Among 15 films that contain sulfur, one was sought with an ionisation energy of 5.78 eV, within 0.06 eV. The PBEsol calculations, run in Quantum ESPRESSO, took one candidate at a time.

The table below shows the band gap for every candidate, taken from earlier calculations.

\begin{tabular}{lrrr}
\hline
candidate & crystal structure & film & band gap (eV) \\
\hline
SiSnSO3(010) & – & 9 Å, S at the surface & 1.175 \\
Pb2SeS(11-20) & R-3m & 4.2 Å & 1.635 \\
Mg2Zn2Te3S(010) & Cm & 8.5 Å & 2.233 \\
MgSnCS(11-20) & R3m & 3.8 Å & 0.869 \\
Hg4TeSeS2(010) & Cm & 8.6 Å & 0.640 \\
Co2GeSeS2(001) & P2\_1 & 11.1 Å & 0.178 \\
LiYS2(11-20) & R-3m & 5.8 Å & 1.205 \\
Mg5TeS4(100) & I-4m2 & 8.3 Å & 1.843 \\
Ge3Sn2Te3S2(010) & Cm & 6.2 Å & 0.302 \\
AlPS4(100) & I-4 & 5.5 Å & 2.776 \\
Mg3Te2S(11-20) & P3m1 & 4.4 Å & 2.652 \\
KCSN(010) & Pbcm & 9.9 Å & 4.153 \\
InCuSeS(11-20) & P3m1 & 6.0 Å & 0.539 \\
ZnBe3Se2S2(11-20) & R3m & 9.0 Å & 1.916 \\
Zn3SO2(110) & Cmc2\_1 & 5.1 Å & 2.074 \\
\hline
\end{tabular}

Among films that contain sulfur, a larger band gap had mostly gone together with a higher ionisation energy in earlier results. The search made use of this.

The calculation for MgSnCS(11-20), the first candidate, gave 5.27 eV. That was too low, so the next candidate had a larger band gap: Mg5TeS4(100), with 1.843 eV. It gave 5.14 eV. Mg5TeS4(100) went against the rule of thumb and moved the result away from the target. Other factors besides the band gap were at work, and the search continued. Since the value was below the target, AlPS4(100) was tried next, with a larger band gap of 2.776 eV. The result was 6.13 eV. Joining the last two results with a straight line suggested a band gap near 2.446 eV. Mg3Te2S(11-20), at 2.652 eV, was the nearest remaining choice and gave 5.79 eV. The match was close enough to 5.78 eV, and the search among the crystals ended with this one.